Adjusting the pressure to obtain a given density in V2Zn2O7 (C2/m)

To find the pressure for which the density of V2Zn2O7 (C2/m) is 4.25 g/cm³ (within 0.02 g/cm³), I ran a series of PBE calculations in VASP 6.6.1. Only 0, 1.5, 3 and 6 GPa can be used as settings.

A first run at 0 GPa results in 3.99 g/cm³. The value so far is too low. Since pressure raises the density, I moved to 3 GPa, which gave 4.24 g/cm³. That is close enough to the target of 4.25 g/cm³, and no further runs were needed.